The aim was to find which of 8 crystals with the rutile structure has a transverse speed of sound of 5.23 km/s, within 0.09 km/s. Candidates were calculated one after another using PET-OMat-S in UPET. For all candidates, the mean atomic mass is known in advance, as listed below.

| candidate | mean atomic mass (u) |
|---|---|
| SiO2 | 20.0 |
| NiF2 | 32.2 |
| TiO2 | 26.6 |
| MgH2 | 8.8 |
| CoF2 | 32.3 |
| MnF2 | 31.0 |
| FePb2 | 156.7 |
| NbO2 | 41.6 |

For crystals with the rutile structure, earlier results indicate that the transverse speed of sound is mostly lower where the mean atomic mass is higher. The choice of candidates follows this trend. We started with SiO2, which gave 6.89 km/s. To lower the result, the next candidate needed a higher mean atomic mass. NbO2, with 41.6 u, gave 4.09 km/s. The last two results define a straight line that reaches the target at a mean atomic mass of about 32.8 u. The nearest remaining candidate, CoF2 with 32.3 u, gave 2.86 km/s. For CoF2, the result went in the wrong direction. The mean atomic mass alone therefore does not settle the outcome. With the result below the target, we turned to TiO2, whose mean atomic mass of 26.6 u is lower. It yielded 5.17 km/s. It is therefore the crystal that was looked for. The search required four runs.